# Selection by band gap among crystals of three elements

From a set of 16 crystals of three elements, a crystal with a band gap of 1.3 eV, within 0.2 eV, is to be found by successive PBE+D3(BJ)-ATM calculations with the unnamed plane-wave code.

The mean atomic mass of each candidate, known beforehand, is listed below.

```
candidate	structure	mean atomic mass (u)
NaNbO3	R-3	33
TiWO4	Cmmm	49
ZrSiO4	P4/mmm	31
NaLiTe2	P3m1	71
LiScS2	R-3m	29
Y2InN3	P-3m1	56
AlPO4	I-4	20
SiGeO4	P2_1/c	27
ZrSnO3	R3m	52
GaPO4	I-4	27
ZrPtS4	P2/m	69
Sc3GaN4	P4/mmm	33
ZrSiO4	P2_1/c	31
GaAlSb2	P-4m2	85
TiWO4	P-42_1m	49
Cu6PtIr3	P-6m2	115
```

Candidates are selected on the basis that, for crystals of three elements, earlier results mostly link a higher mean atomic mass with a smaller band gap.

Calculation of the first candidate, SiGeO4, gives 2.1 eV.

As the result is too high, NaNbO3 is calculated next, its mean atomic mass of 33 u being higher. It yields 4.1 eV.

Against the rule of thumb, NaNbO3 gives a value further from the target. The mean atomic mass is therefore not the only relevant factor, and further candidates are examined. A higher mean atomic mass is sought next because the value is too high, and NaLiTe2, with a mean atomic mass of 71 u, gives 0.0 eV.

From a straight line through the two most recent results, a mean atomic mass of about 59 u is expected to meet the target. Y2InN3 (56 u) comes closest among those left and gives 1.3 eV.

This crystal is therefore the one sought, and the search was ended after four runs.